The biaxial strain in the (001) plane is varied until the volume per atom of VAlFe2 (Heusler), calculated with LDA in CP2K 2026.2, lies within 0.020 Å³ of 10.937 Å³. Calculations are available only at -1, -0.5, 0, +0.5 and +1 %.

The first result, at -0.5 %, is 10.794 Å³. The value so far is too low. Since stretching a crystal usually gives it more volume, the next setting is 0 %, which gives 10.869 Å³. The last two runs, joined by a straight line, point to about +0.45 %. At +0.5 %, the nearest available setting, the value is 10.944 Å³. That is close enough to 10.937 Å³. The search needed three runs in all.